In this part we want to find which of 17 crystals that contain niobium has an effective hole mass of 0.564 mₑ, within 0.070 mₑ. The effective hole mass is calculated for one candidate at a time with r2SCAN in VASP 6.6.1. For each candidate, the minimum direct gap is known from previous calculations:

```
candidate              minimum direct gap (eV)
YNbO4 (P2/c)                               4.2
CsNbO3 (Amm2)                              4.7
Lu3NbO7 (Cmmm)                             3.0
K6NbVSe8 (R3)                              1.6
Li2TaNbO6 (R3)                             4.1
LiNbS2 (P6_3/mmc)                          1.7
RbNbN2 (R-3m)                              1.5
Sr3Nb2O8 (R-3m)                            5.0
LaYNb2O8 (P2)                              4.1
KNbSe3 (R3m)                               0.8
Y3NbO7 (Cmmm)                              3.2
TaNbAg2O6 (R3)                             2.3
Lu2TaNbO8 (Immm)                           2.8
LaLuTaNbO8 (P2)                            4.2
Nb2Pd3S8 (Pbam)                            1.0
NbFeBi (half-Heusler)                      1.5
TaNbO5 (Pmm2)                              3.0
```

Among crystals that contain niobium, earlier results show that a larger effective hole mass is mostly found where the minimum direct gap is larger. This guided our choice.

First we calculated K6NbVSe8: 1.199 mₑ.

Since this is too high, the next candidate should have a smaller minimum direct gap. We chose KNbSe3 (0.8 eV) and got 0.517 mₑ.

This crystal fits the target of 0.564 mₑ, and the search ends after two runs.